At which biaxial strain in the (010) plane does the strain normal to the plane of CaCl2 (Pnnm) reach −3.80 %, within 0.30 %? Calculations with PBE in CP2K answer this. Only the values -2.4, -1.2, +1.2 and +2.4 % can be sampled in the calculations.

A first run at +1.2 % yields −1.66 %. The last value was too high. It is known that a crystal that is stretched in a plane usually gets thinner across it. This points to +2.4 % as the next setting. The run gave −4.00 %. This meets the target of −3.80 % within the tolerance. The search ends.